Among 11 crystals that contain phosphorus, the aim is a mean nearest-neighbour distance of 1.731 Å (tolerance 0.060 Å). Candidates are calculated one by one using PBEsol in VASP 6.6.1. The table lists each candidate with its known mean atomic mass.

```
candidate         mean atomic mass (u)
La2AsP (P4/mmm)                  95.93
AlIn3P4 (I-42m)                  61.92
FePO4 (Cmcm)                     25.14
Ga2PBr (P4/mmm)                  62.58
Ca2PH3O6 (P-62m)                 17.51
In5Sb2As2P (Cm)                  99.84
Ga4SbAsP2 (Cm)                   67.19
NaSrP (P-62m)                    47.19
RuWP2 (Pmn2_1)                   86.71
TaNbP2O8 (Immm)                  38.65
MgAg6P4 (P-6m2)                  72.31
```

The choice of the next candidate follows a trend seen in earlier results for crystals that contain phosphorus: a higher mean atomic mass mostly accompanies a larger mean nearest-neighbour distance.

The first candidate is Ga4SbAsP2, with a mean nearest-neighbour distance of 2.401 Å. The value is too high. Next comes FePO4, with a lower mean atomic mass of 25.14 u, giving 1.603 Å. The last two results, joined by a straight line, point to a mean atomic mass of roughly 31.88 u. TaNbP2O8, with 38.65 u, is nearest among those left and returns 1.766 Å. The search concludes with this crystal, which matches the target.